This entry records a search among 13 crystals of space group R3 for one with a band gap of 2.51 eV, within 0.20 eV. Candidates are calculated one after another with r2SCAN+D3(BJ), using the unnamed code. Known values of mean atomic mass for the candidates are as follows.

| candidate | mean atomic mass (u) |
|---|---|
| AlGaIn2O6 | 42 |
| YAl3O6 | 27 |
| Sc2GaInO6 | 37 |
| Ga7As6P | 69 |
| ScGa3O6 | 35 |
| Al3GaIn4S12 | 50 |
| Hg6Se5S | 136 |
| AlGa4InP6 | 51 |
| Zn2SiSnO6 | 37 |
| Mg2SiSnO6 | 29 |
| Mg2SiGeSe6 | 62 |
| Cu6Hg3As4S12 | 67 |
| NaLiTaNbO6 | 40 |

Earlier results for crystals of space group R3 show that those with a higher mean atomic mass mostly have a smaller band gap, which guides the choice of candidate. Starting with Mg2SiSnO6, the result is 4.46 eV. Too high, so Cu6Hg3As4S12 is chosen next for its higher mean atomic mass of 67 u. Its result is 0.61 eV. Drawing a straight line through the two latest results gives a mean atomic mass of about 48 u. Al3GaIn4S12, with 50 u, is the nearest of those remaining and gives 1.77 eV. On a linear estimate, the target corresponds to a mean atomic mass near 39 u. Among the remaining crystals NaLiTaNbO6 is closest, at 40 u, and its result is 3.77 eV. A linear estimate from the last two results points to a mean atomic mass of roughly 46 u. The closest remaining candidate is AlGaIn2O6, at 42 u, which gives 2.87 eV. The search ended without a match. Going by the results so far and the rule that guided the search, the wanted crystal should have a mean atomic mass between 42 u and 50 u, but none of the untried candidates falls within that range. The closest result was that of AlGaIn2O6, at 2.87 eV.